**A target volume per atom among crystals that contain barium**

There are 11 candidates, all crystals that contain barium. The goal is a volume per atom of 12.142 Å³, with a tolerance of 0.700 Å³. Calculations use PBEsol in VASP 6.6.1, one crystal at a time. The mean atomic mass of all candidates is already at hand:

\begin{tabular}{lrr}
\hline
candidate & structure & mean atomic mass (u) \\
\hline
BaLiF3 & cubic perovskite & 40.25 \\
BaSr2TiMoO8 & R3m & 44.95 \\
BaAlGa & P-6m2 & 78.01 \\
BaMo2PbO8 & I-4 & 55.37 \\
BaAg2GeSe4 & I222 & 92.70 \\
Ba3GeO5 & I4/mcm & 62.73 \\
BaScNbPbO6 & R3 & 57.84 \\
BaGa2H2 & P-3m1 & 55.76 \\
Ba4As2O & I4/mmm & 102.17 \\
BaHfMnWO6 & F-43m & 65.06 \\
BaGe2 & I4\_1/amd & 94.20 \\
\hline
\end{tabular}

Earlier results for crystals that contain barium show a trend. Those with a higher mean atomic mass mostly have a larger volume per atom. This guides the choice.

BaMo2PbO8 is calculated first. It gives 15.501 Å³. The result exceeds the target. So the search moves to a lower mean atomic mass, picking BaSr2TiMoO8 (44.95 u). The result is 15.426 Å³. Too high. BaLiF3, with a lower mean atomic mass of 40.25 u, comes next. It yields 12.372 Å³. This is the crystal sought. The search ends.